**Biaxial strain in the (001) plane and the volume per atom of Cu2NF (P-4m2)**

At which biaxial strain in the (001) plane does the volume per atom of Cu2NF (P-4m2) come to 12.60 Å³, within a tolerance of 0.04 Å³? This is established through calculations with PBE using VASP. Results can be obtained at -1.5, 0, +1.5 and +3 %, and at no other settings.

An initial calculation at 0 % yields 12.11 Å³.

The result so far is too low. The relation that stretching a crystal usually gives it more volume determines the side on which the search continues, and the calculation at +3 % yields 12.59 Å³. This agrees with the target within the tolerance, so no further calculation is required.